For Ta2O5 (Pmm2), runs with PET-MAD-S 1.6 in UPET were used to locate the biaxial strain in the (001) plane that gives an in-plane stress of 7.73 GPa ± 0.80 GPa. Calculations are available only at the following settings: -2, -1, +1 and +2 %.

At +1 %, the initial calculation yields 3.50 GPa. As more stretching needs more tensile stress, and the value obtained so far was too low, the search continued with +2 %. The result was 7.68 GPa. As the result falls within the tolerance, the search is complete.